Selecting from crystals that contain bismuth by maximum zone-centre phonon frequency without LO shift

Using r2SCAN in the unnamed plane-wave code, we calculate the maximum zone-centre phonon frequency without LO shift of one candidate after another from 8 crystals that contain bismuth until one comes within 20.0 cm⁻¹ of 95.8 cm⁻¹.

Each candidate's mean nearest-neighbour distance, known from earlier work of this kind, is given in the table that follows.

| candidate | structure | mean nearest-neighbour distance (Å) |
|---|---|---|
| K2BiSbO4 | C2 | 2.19 |
| Cs2BiSbO4 | C2 | 2.27 |
| InBi | zinc blende | 2.93 |
| GdBi2ClO4 | P4/mmm | 2.40 |
| InBi | wurtzite | 2.92 |
| Na2BiSbO4 | C2 | 2.11 |
| Ag2BiSbO4 | C2 | 2.06 |
| GaBi | rock salt | 2.97 |

Within crystals that contain bismuth, earlier calculations suggest that a larger mean nearest-neighbour distance usually comes with a lower maximum zone-centre phonon frequency without LO shift. That tendency guides which candidate is tried next. For the first candidate, InBi (wurtzite), the maximum zone-centre phonon frequency without LO shift comes out at 147.2 cm⁻¹. The result is above the target. We therefore move to a larger mean nearest-neighbour distance and take GaBi (2.97 Å), which gives 105.2 cm⁻¹. That matches the target, 95.8 cm⁻¹, and the search ends here.